We search for the strain along [1-100] under uniaxial stress at which the mean nearest-neighbour distance of SiC (P6_3mc) equals 1.886 Å within 0.001 Å, using PBE in the unnamed plane-wave code. Runs can only be done at -1.6, -0.8, 0, +0.8 and +1.6 %. Nothing in between is available.

A first run at 0 % gives a value of 1.894 Å.
We know that stretching a crystal usually moves its atoms apart. With the value so far too high, the next setting to try is -1.6 %. It gives 1.878 Å.
Joining the last two results by a straight line gives about -0.80 % for the target. At -0.8 %, the nearest setting, the result is 1.886 Å.
That is close enough to the target of 1.886 Å, so the search stops here after three runs.